At which biaxial strain in the (001) plane does the density of ZrPbS (P4/nmm) reach 8.642 g/cm³, within 0.030 g/cm³? We answer this with PBE calculations in CP2K 2026.2. The choice is limited to -4.5, -3, -1.5 and 0 %, the only settings at which runs can be made.

We start at 0 % and get 8.050 g/cm³.

Because stretching a crystal usually lowers its density, a value that is too low points to -1.5 %. That run gives 8.242 g/cm³.

Draw a straight line through the last two results: it hits the target near -4.6 %. The nearest setting we can use is -4.5 %, and it gives 8.647 g/cm³.

This is within the tolerance, so the search stops here.

The following table summarises each run in the order of calculation.

```
strain (%)  density (g/cm³)
0                     8.050
-1.5                  8.242
-4.5                  8.647
```